Search over pressure for a prescribed volume per atom of Si5SnC6 (C2)

Target: volume per atom of Si5SnC6 (C2) equal to 10.26 Å³, tolerance 0.04 Å³. Variable: pressure. Method: r2SCAN. Program: VASP. Runs are available only at the following settings: 0, 5, 10, 15 and 20 GPa.

The initial calculation at 0 GPa yields 11.14 Å³. Because pressure lowers the volume per atom, and the value obtained so far is too high, the search moves to 5 GPa. This run gives 10.89 Å³. The target has not yet been reached in the direction of the last step, so the setting is moved further, to 15 GPa. Result: 10.45 Å³. Assuming a linear dependence between the last two runs gives 19.3 GPa. The closest setting available, 20 GPa, yields 10.27 Å³. The search is terminated: the tolerance is satisfied after four runs.